# MgNiBi (half-Heusler): the pressure required for a prescribed density

We sought the pressure at which the density of MgNiBi (half-Heusler) reaches 8.34 g/cm³, within 0.01 g/cm³, using PBEsol calculations in GPAW 26.7.0. Runs can be carried out only at 0, 1, 2 and 3 GPa, with no intermediate settings.

A first calculation at 0 GPa gives a value of 8.24 g/cm³.

It is known that pressure raises the density. As the value reached so far is too low, the search moves to the side this points to, where 1 GPa gives 8.34 g/cm³.

This agrees with the target of 8.34 g/cm³ within the tolerance, and the search therefore ends here.